Of 12 films that contain lithium, one is sought whose electron affinity is 4.6 eV, within 0.1 eV. Runs use PBE in VASP 6.6.1, one candidate after another. Each candidate has a known mean nearest-neighbour distance from earlier calculations. They are as follows.

```
candidate          crystal structure                     film  mean nearest-neighbour distance (Å)
Li2TaNbO6(010)                  Amm2                   13.3 Å                                 1.90
Li3Zn2SbO6(010)                 C2/m                   13.7 Å                                 2.03
Li2S(111)               antifluorite                    6.6 Å                                 2.43
Na2Li4Te3(111)                     –  11 Å, Na at the surface                                 2.85
LiO(11-20)                  P6_3/mmc                    6.3 Å                                 1.74
Li3Sb(0001)                 P6_3/mmc                    8.3 Å                                 2.66
LiBeAs(100)                        –   9 Å, Li at the surface                                 2.38
Li2O(110)               antifluorite                   13.1 Å                                 1.97
LiBC5(010)                      Amm2                    7.6 Å                                 1.50
Li3Al2GaO6(10-10)               P31m                    9.3 Å                                 1.78
LiI(110)                   rock salt                   17.0 Å                                 2.85
Li2AlGaO4(010)                  C2/m                    7.2 Å                                 1.91
```

Earlier results suggest a rule for films that contain lithium. Those with a larger mean nearest-neighbour distance mostly show a smaller electron affinity, and the next candidate is picked accordingly.

For Li2AlGaO4(010), the first candidate, the electron affinity is 3.3 eV. Below the target, so the search moves to a smaller mean nearest-neighbour distance. LiBC5(010), with 1.50 Å, gives 4.6 eV. This crystal is the one sought. The search is complete after two runs.